A search for a given minimum direct gap among crystals that contain gallium

Which of 12 crystals that contain gallium has a minimum direct gap of 2.1 eV, within 0.1 eV? The minimum direct gap is calculated with LDA in SIESTA, one candidate at a time. Structures were not relaxed with the method used here but earlier, with PBEsol.

Known in advance is the mean atomic mass of each candidate, as listed here:

```
candidate   structure  mean atomic mass (u)
GaInO3            R-3                  46.5
AlGaO3            R-3                  28.9
ScGa2B3N6          Cm                  25.1
ScGaN2           R-3m                  35.7
GaIn3N4            Pm                  58.8
AlGaIn2O6          R3                  42.2
Y3Al4GaO12         R3                  31.8
Al2GaInN4        P3m1                  36.8
MgZnGa4O8       F-43m                  35.5
ScGaO3            R3c                  32.5
GaB2PN2          P3m1                  25.1
GaIn4N5          R-3m                  59.9
```

The choice is guided by earlier results for crystals that contain gallium, where a smaller minimum direct gap is mostly found together with a higher mean atomic mass. First, GaIn3N4 is calculated, giving 0.1 eV. With the value below the target, AlGaIn2O6 is chosen for its lower mean atomic mass of 42.2 u. It yields 2.1 eV. The search among the candidates therefore ends with this crystal, whose result lies within the tolerance.